Among 13 crystals that contain lithium, a crystal is sought whose band gap equals 4.2 eV to within 0.2 eV. Candidates are calculated one after the other with HSE06 in VASP. The crystal structures used here had previously been relaxed with LDA. The table below lists the candidates together with their mean atomic masses, which are already known.

| candidate | structure | mean atomic mass (u) |
|---|---|---|
| Li3PSe3S | Cm | 40.10 |
| Li2MnO3 | C2/m | 19.47 |
| Cs2LiSbI6 | P4/mmm | 115.59 |
| Li3PSe2S2 | Fmm2 | 34.23 |
| Li8SiO6 | P6_3cm | 11.97 |
| Li2Se | antifluorite | 30.95 |
| LiBTe2 | P3m1 | 68.24 |
| Li2SeO | P6_3mc | 27.21 |
| LiBS2 | P3m1 | 20.47 |
| K2Li8TaNbO10 | P1 | 25.80 |
| Ca2LiLaTi4O12 | I4/mmm | 30.47 |
| LiZnN | half-Heusler | 28.78 |
| Li2CuBi | Heusler | 71.60 |

Within crystals that contain lithium, earlier results show a smaller band gap mostly accompanying a higher mean atomic mass, which guides the selection.

1. Starting with LiBS2, the calculation gives a band gap of 1.6 eV.
2. Since the value is too low, a candidate with a lower mean atomic mass follows, namely Li8SiO6 with 11.97 u. The calculation gives 6.7 eV.
3. A straight line through the last two results puts the target at a mean atomic mass of about 16.14 u. Of those left, Li2MnO3 comes nearest (19.47 u), and it gives 4.2 eV.

This identifies the crystal sought, after three runs.